The aim is to find the biaxial strain in the (0001) plane at which Hf2Si3C5 (R3m) attains a mean nearest-neighbour distance of 1.9549 Å, to within 0.0005 Å. Calculations with PET-OMat-S in UPET 0.3.1 provide the answer. We restrict the runs to 0, +1, +2 and +3 %, and no intermediate settings are computed.

The first run, at +3 %, gives 1.9642 Å. The current result is too high, and stretching a crystal usually moves its atoms apart. The next run therefore uses +2 % and yields 1.9609 Å. A straight line through the last two runs reaches the target at about +0.2 %. The nearest available setting is 0 %, and it gives 1.9550 Å. The value now falls within the tolerance, which ends the search after three runs.

The runs discussed above appear in order in the following table.

| strain (%) | mean nearest-neighbour distance (Å) |
|---|---|
| 3 | 1.9642 |
| 2 | 1.9609 |
| 0 | 1.9550 |